The aim is to find the biaxial strain in the (0001) plane at which the volume per atom of SrCeO3 (P3m1) reaches 14.64 Å³, to within 0.02 Å³. Calculations with PBEsol+U in the unnamed plane-wave code are used for this. The choice of setting is confined to -3, -2, -1 and 0 %.

Starting at -1 % gives 14.93 Å³.

With the result too high and given that stretching a crystal usually gives it more volume, the search moves to -3 %: 14.65 Å³.

That is close enough to 14.64 Å³, and the search finishes here.